Among 13 crystals that contain magnesium, we look for a minimum direct gap of 3.1 eV, within 0.1 eV. Calculations with LDA in CP2K 2026.2 handle one candidate at a time. Before these calculations, the structures had already been relaxed with PBE. We already know the mean atomic mass of all candidates. Here it is:

```
candidate          mean atomic mass (u)
Mg3ZnO4 (P2/m)                     25.3
Mg6Te2SeS3 (P31m)                  48.0
Mg5ZnSe6 (R3)                      55.1
Mg2CdAsP (P3m1)                    53.4
MgAlGaO4 (Imma)                    26.4
MgSiN2 (Pna2_1)                    20.1
MgZn3O4 (Amm2)                     35.6
Mg4CdO5 (R-3m)                     29.0
MgCo2O4 (spinel)                   29.5
MgO (P6_3mc)                       20.2
MgZnO2 (R3m)                       30.4
MgCd4Te5 (Imm2)                   111.2
MgZn3SeS3 (R3m)                    49.4
```

Earlier results for crystals that contain magnesium show a pattern. Those with a higher mean atomic mass mostly have a smaller minimum direct gap. That helps steer the search.

The search opens with MgCd4Te5. Its minimum direct gap is 0.7 eV. This is below the target. A candidate with a lower mean atomic mass should help, and Mg5ZnSe6 has one, at 55.1 u. Its result is 1.9 eV. The result is too low. The next pick is MgZnO2, with a lower mean atomic mass of 30.4 u. It returns 1.4 eV. Against expectation, the result for MgZnO2 drifts away from the target. So the mean atomic mass is only part of the picture. The search carries on. With the value below the target, we moved to MgSiN2, whose mean atomic mass of 20.1 u is lower, and found 4.4 eV. By a linear estimate, the target sits at a mean atomic mass of about 24.6 u. The best match left is Mg3ZnO4, whose mean atomic mass is 25.3 u. The calculation gives 2.5 eV. That is too low, so the next candidate should have a lower mean atomic mass. The choice is MgO, whose mean atomic mass is 20.2 u. It gives 3.1 eV. This crystal matches 3.1 eV closely enough. The search is over.